The question is which of 14 crystals that contain palladium has a maximum zone-centre phonon frequency without LO shift of 421 cm⁻¹, within 10 cm⁻¹. I calculated the maximum zone-centre phonon frequency without LO shift with PET-OMAD-S in UPET 0.3.1, one candidate at a time. Earlier calculations give the following mean nearest-neighbour distance for the candidates:

| candidate | mean nearest-neighbour distance (Å) |
|---|---|
| PdPtSiGe (Pmc2_1) | 2.4560 |
| TaPdGe (P4/nmm) | 2.5768 |
| TlPd3 (I4/mmm) | 2.7955 |
| Li4In2CdPd (R3m) | 2.7285 |
| Ag2PdSn (Pmmn) | 2.7865 |
| LiIn2Pd (Heusler) | 2.8210 |
| Co3PdSi4 (R3) | 2.3247 |
| YPd2Si2 (I4/mmm) | 2.5253 |
| ScPd2Sn (Heusler) | 2.8101 |
| PdSe2 (Pa-3) | 2.4873 |
| Pd2BiAs (P-6m2) | 2.6808 |
| Mg2Pd3O8 (P6_3mc) | 1.9822 |
| LiAl2Pd (Heusler) | 2.6186 |
| InPd (CsCl type) | 2.8126 |

What helps here is that, in earlier results for crystals that contain palladium, a larger mean nearest-neighbour distance has mostly come with a lower maximum zone-centre phonon frequency without LO shift. So the mean nearest-neighbour distance can guide which one to check.

I started with Ag2PdSn, which gives 180 cm⁻¹.

That's too low, so next is a crystal with a smaller mean nearest-neighbour distance: PdPtSiGe, at 2.4560 Å. It gives 353 cm⁻¹.

Going by a straight line through the last two results, the target sits at roughly 2.3261 Å in mean nearest-neighbour distance. Next is Co3PdSi4 (2.3247 Å), the closest match left, at 412 cm⁻¹.

This one meets the target of 421 cm⁻¹, so the search ends here after three runs.